The aim of this part of the work was to locate the biaxial strain in the (001) plane for which the minimum direct gap of LiGa2AgS4 (I-42m) equals 1.858 eV within a tolerance of 0.020 eV. The calculations were carried out with rSCAN in VASP. All calculations were performed on structures that had previously been relaxed with PBEsol. Since runs are possible only at -1.2, 0, +1.2 and +2.4 %, the answer is restricted to these values.

We began at 0 %, where the calculation yields 1.947 eV. The value is above the target, but a single point cannot reveal which way to move, so a further calculation at +1.2 % was performed. It gives 1.846 eV. The result is thus within the tolerance, and the search concluded after two runs in total.